Goal: among 14 crystals of space group Pmmm that contain oxygen, a crystal with a density of 8.101 g/cm³ (within 0.200 g/cm³). Each candidate was run singly with PET-MAD-S 1.6 in UPET 0.3.1.

The table gives the known mean atomic mass of every candidate.

```
candidate    mean atomic mass (u)
Sr2InCu3O7                     46
HfWO4                          71
W3MoO12                        52
ZrSi2PbO8                      40
Ba2LaCu3O7                     55
Ru3WO8                         51
In4SeSO4                       63
TiGeO4                         31
HfTiW2O8                       60
Ta3WO8                         71
Si3GeO8                        24
ZrTiO4                         34
Sr4ZrTi3O12                    39
W3GeO8                         63
```

For crystals of space group Pmmm that contain oxygen, earlier results showed mean atomic mass and density rising together: where the mean atomic mass was higher, the density was mostly higher as well. The candidates were chosen accordingly.

A first calculation on Si3GeO8 gave a density of 4.821 g/cm³. The last result was below the target. Next was Ru3WO8, chosen for its higher mean atomic mass of 51 u, and it gave 7.978 g/cm³. Its result lay within the tolerance, so this was the crystal looked for. The search ended after two runs.